## Selecting from crystals that contain tantalum by formation energy

To find a formation energy of -1.83 eV/atom within 0.10 eV/atom among 10 crystals that contain tantalum, candidates are calculated one at a time with PBE in Quantum ESPRESSO.

The known mean atomic mass of the candidates is as follows:

| candidate | mean atomic mass (u) |
|---|---|
| Sc2TaNbO8 (C2) | 41 |
| TaNb4 (Fmmm) | 111 |
| TiTaO4 (I4_1md) | 49 |
| TaNbTl6Se4S4 (Cmm2) | 122 |
| K4TaSbO6 (P3) | 46 |
| Ta2Nb2MoC5 (R-3m) | 70 |
| Ta4NiRu (I422) | 147 |
| Li2TaVO6 (R3) | 34 |
| Hf2TaNbV8 (R3m) | 87 |
| TaVN2 (P-6m2) | 65 |

For crystals that contain tantalum, earlier results indicate that the formation energy is mostly higher where the mean atomic mass is higher. This guides the choice.

First, TaNb4 is calculated, giving 0.00 eV/atom.

A lower mean atomic mass should lower the result, so K4TaSbO6 (46 u) is calculated next, giving -1.85 eV/atom.

This crystal matches the target of -1.83 eV/atom within tolerance and is the one sought, found after two runs.